For LaCl3 (P6_3/m), we look for the pressure that gives a volume per atom of 25.673 Å³, accepting a deviation of 0.200 Å³. The runs are done with UPET at the PET-OMAD-S level. For this question, only the settings 0, 2, 4, 6 and 8 GPa are open to us in the runs.

The starting point is 8 GPa, with a result of 22.420 Å³. Known from physics: pressure lowers the volume per atom. With the current value too low, the search moves to 6 GPa and obtains 23.244 Å³. Drawing a straight line through the last two results, we expect the target near 0.1 GPa. The closest setting we can use is 0 GPa. It gives 27.314 Å³. A straight line through the two latest points gives about 2.4 GPa. We run the nearest available setting, 2 GPa, and get 25.585 Å³. The target is reached within the tolerance after four runs, and the search is complete.